Which biaxial strain in the (001) plane brings the band gap of W3MoO12 (P4) to 0.44 eV, give or take 0.04 eV? The calculations below, done with PBEsol in Quantum ESPRESSO, settle it. Runs were only possible at -2, -1, 0, +1 and +2 %, so the answer is limited to those points.

First try: 0 %, which gives 0.68 eV.

That is too high, and one run doesn't show which way to go, so the second run is at +2 %. It gives 0.17 eV.

A straight line through the last two runs reaches the target at about +0.9 %. The nearest available setting is +1 %, which gives 0.45 eV.

With that, the target is met within tolerance and no further runs are needed.